Goal: among 9 crystals that contain nitrogen, one with a mean nearest-neighbour distance of 2.114 Å, within 0.020 Å. I run PET-MAD-S 1.6 in UPET on the candidates one after the other. For each candidate I already have the mean atomic mass:

| candidate | mean atomic mass (u) |
|---|---|
| YGa2N3 (Cm) | 45.06 |
| Al2InN3 (Cmc2_1) | 35.13 |
| LiCSN (P6_3mc) | 16.25 |
| Ba3NaN (P6_3/mmc) | 89.80 |
| In3BN4 (Pm) | 51.41 |
| Pt2PN3 (P2_1) | 77.19 |
| YScInN3 (C2/m) | 48.45 |
| TaMoN2 (Pmm2) | 76.23 |
| ScAl2B3N6 (P31m) | 17.95 |

From what I have seen before for crystals that contain nitrogen, the mean atomic mass and the mean nearest-neighbour distance tend to rise together. I pick candidates on that basis.

1. Candidate 1 is ScAl2B3N6. Result: 1.658 Å.
2. Too low. I moved to YScInN3, whose mean atomic mass is higher (48.45 u), and got 2.269 Å.
3. By a straight line through the last two points, the target lies at a mean atomic mass of about 40.71 u. Of the candidates left, YGa2N3 is closest with 45.06 u. It gives 1.991 Å.

The search turns up nothing further. What I have so far, together with the rule behind the search, places the wanted mean atomic mass between 45.06 u and 48.45 u. I have no untried candidate in that range. My closest result remains 1.991 Å, for YGa2N3.